From a set of 11 crystals that contain antimony, a crystal with a minimum direct gap of 1.42 eV, allowing a deviation of 0.06 eV, is to be found. Each candidate is calculated individually in VASP at the LAK level. The geometries are those obtained from an earlier relaxation with PBEsol.

The candidates are listed below together with their mean atomic mass, which is known beforehand.

```
candidate,structure,mean atomic mass (u)
CaZn2Sb2,P-3m1,82.9
Mg4Sb2O,I4/mmm,51.0
Al3SbAs2,Imm2,58.8
Ga5Sb2As2P,R3m,77.3
TaBiSb2O10,Amm2,56.7
Na3SbO3,I-43m,34.1
Ga6SbAsP4,Pm,61.6
Al6SbAsP4,Pm,40.2
AlGaSbAs,Pmm2,73.3
In6SbAsP4,Pm,84.1
Ga2SbP,I-42d,73.0
```

Candidates are selected using a trend found in earlier results for crystals that contain antimony: those with a higher mean atomic mass mostly have a smaller minimum direct gap. As the first candidate, Mg4Sb2O is calculated, and its minimum direct gap comes out as 1.16 eV. A lower mean atomic mass is sought in the next candidate because the last result lies below the target. This leads to Al6SbAsP4, with 40.2 u, which gives 1.22 eV. The last result falls short of the target. A candidate with a lower mean atomic mass is therefore calculated: Na3SbO3 (34.1 u), which yields 3.48 eV. The search was concluded without a match after three runs. Based on the results obtained and the rule used to guide the search, the sought crystal is expected to have a mean atomic mass between 34.1 u and 40.2 u, but none of the untried candidates falls within this range. The closest result was obtained for Al6SbAsP4, with 1.22 eV.